The aim is to identify the share of Te replaced by Se for which the band gap of LiZnPTe4 (I-4) equals 1.6 eV to within 0.1 eV. This is addressed by calculations with VASP 6.6.1 at the PBEsol level. Only the settings 0, 50, 75 and 100 % could be sampled in the runs.

Starting at 0 %, the calculation yields 0.4 eV.

Since the value at the extreme setting used first was too low, the search was continued on the only remaining side, with 75 %. A value of 1.1 eV was obtained.

The previous step went in the right direction but not far enough. The next calculation is therefore performed further on, at 100 %, and gives 1.6 eV.

Since the deviation from 1.6 eV is within the tolerance, this setting was accepted and the search was terminated after three runs.